This memo reports a search for the biaxial strain in the (110) plane at which MnSe (I-4m2) has a mean nearest-neighbour distance of 2.4152 Å, to within 0.0007 Å. All runs use LDA in VASP. Only the following settings can be checked: -2, -1, 0, +1 and +2 %.

A first calculation at -1 % returns 2.4048 Å. Current result: too low. It is known that stretching a crystal usually moves its atoms apart. That points to 0 %, which gives 2.4080 Å. From the last two points, a linear estimate places the target at about +2.2 %. The run at +2 %, the closest setting, returns 2.4150 Å. The result meets the target (2.4152 Å) within tolerance. Search complete.